Problem: find the strain along [0001] under uniaxial stress for which the calculated band gap of InAlN2 (P3m1) lies within 0.01 eV of 0.95 eV. Method: vdW-DF-cx, in SIESTA. The structures were not relaxed with the same method: that step was done earlier with PBEsol. Only the following settings are available for runs: 0, +0.5, +1 and +1.5 %.

A first calculation at 0 % yields 1.09 eV. The result at the extreme setting exceeds the target, which leaves settings on a single side. Of these, +1 % is the next to run, and it returns 1.00 eV. A straight line through the last two runs reaches the target at about +1.56 %. The nearest available setting is +1.5 %, which gives 0.95 eV. That is within the tolerance, and the search is complete.